Among 12 crystals of two elements, one is sought whose maximum atomic spin moment equals 2.649 μB within 0.100 μB. Each candidate is calculated in turn with LDA in FLEUR. Before these calculations, the structures had been relaxed with PBE. For each candidate, the density of states near the Fermi level has already been calculated. These values are given in the table that follows.

| candidate | structure | DOS within 0.2 eV of the Fermi level (states/eV per atom) |
|---|---|---|
| Fe2Pt | C2/m | 1.0 |
| MnAl | P4/mmm | 0.6 |
| Co2Rh | CdI2 type | 1.5 |
| MnS | rock salt | 0.7 |
| Fe3Sn | P6_3/mmc | 0.7 |
| CoRh | WC type | 1.4 |
| CoRu7 | Pmmm | 1.2 |
| NiPt | R-3m | 1.7 |
| FeRu | CsCl type | 1.4 |
| MnAs | NiAs type | 0.8 |
| Ni3Pt | Fm-3m | 1.9 |
| Co2Pd | C2/m | 1.1 |

Earlier results for crystals of two elements show that those with a higher density of states near the Fermi level mostly have a smaller maximum atomic spin moment. This guides the choice of candidates.

The search begins with NiPt, and the calculation gives 0.764 μB. Since the result is below the target, a crystal with a lower density of states near the Fermi level is chosen next. This is Fe2Pt, whose density of states near the Fermi level is 1.0 states/eV per atom, and its result is 2.687 μB. Since this result is within the tolerance of the target value, the search among the candidates is complete.